Among 10 crystals that contain gallium, I look for a minimum direct gap of 4.4 eV within 0.1 eV. Each candidate is calculated in turn with HSE06 in VASP 6.6.1. I start from the volume per atom values of the candidates, known from earlier calculations and collected in the following table.

```
candidate           volume per atom (Å³)
LiMg2GaS4 (I-42m)                   21.4
GaBN2 (R3m)                          8.5
AlGaAsP (Pmm2)                      21.6
GaInS2 (R3m)                        22.1
AlGa2InAs4 (Amm2)                   24.1
Ga3In2As5 (Imm2)                    25.0
Ga2CdSiAs4 (I-42m)                  23.4
LiGaHg2Te4 (I-4)                    32.3
Mg2GaAuS4 (I-42m)                   21.9
KGaS2 (I-42d)                       25.4
```

Among crystals that contain gallium, a larger volume per atom has mostly gone with a smaller minimum direct gap in earlier results, and I rely on this to choose among the candidates.

For the first candidate, Ga3In2As5, the calculation gives 0.7 eV. The result falls short of the target. I therefore choose GaBN2, whose volume per atom is smaller at 8.5 Å³, and obtain 4.9 eV. Too high. A crystal with a larger volume per atom comes next, namely LiMg2GaS4 at 21.4 Å³, which gives 4.4 eV. The value agrees with 4.4 eV within the tolerance, so this crystal is the answer to the search.